# Adjusting the strain along [0001] under uniaxial stress to set the density of Si7SnC8 (P3m1)

We sought the strain along [0001] under uniaxial stress at which Si7SnC8 (P3m1) had a density of 3.97 g/cm³, within 0.01 g/cm³, and answered the question with PBEsol in VASP. Only the settings -3, -2, -1 and 0 % were open to calculation.

At 0 %, the first calculation yielded 3.88 g/cm³.

The value obtained so far was too low. Since stretching a crystal usually lowers its density, the next run used -1 %, which gave 3.91 g/cm³.

A straight line through the two most recent runs met the target at roughly -3.0 %. Since -3 % was the nearest available setting, it was taken next. It gave 3.97 g/cm³.

This was within the tolerance: -3 % gave 3.97 g/cm³, and the target of 3.97 g/cm³ was reached after three runs.